Locating a target electron affinity for Si3Sn (R3m) by scanning the thickness of a hydrogen-capped film with (11-20) faces

We determine the thickness of a hydrogen-capped film with (11-20) faces at which the electron affinity of Si3Sn (R3m) reaches 3.383 eV within 0.010 eV, using PBE calculations in the unnamed plane-wave code. Within this study, simulations are restricted to 6.1, 8.1, 10.2 and 12.2 Å.

At 8.1 Å, the initial calculation yields 3.518 eV.

This is too high, and one run does not indicate the direction, so a second run at 12.2 Å follows. It gives 3.641 eV.

Going back the other way to 6.1 Å gives 3.383 eV.

The result agrees with the target of 3.383 eV within the tolerance, and the search is complete.